The search described below seeks the biaxial strain in the (100) plane at which TaNbVN3 (Pm) has a mean nearest-neighbour distance of 2.179 Å, within 0.001 Å, with every run done with PBE in VASP 6.6.1. Runs are available at -2.4, -1.2, 0, +1.2 and +2.4 % and at no other settings, which means the setting in question can only be one of these.

The first run, at 0 %, gives 2.166 Å. It is known that stretching a crystal usually moves its atoms apart. With the current value too low, this pointed the search toward +2.4 %, and the run there gave 2.181 Å.

The runs at 0 % and +2.4 % fall on either side of the target, and a run at +1.2 %, between them, gives 2.174 Å. Although 2.179 Å falls between the results of the adjacent settings +1.2 % and +2.4 %, neither lies within the tolerance, so the search ends without a match. The best available setting is +2.4 %, giving 2.181 Å, and interpolating linearly between the two results gives about +2.1 %.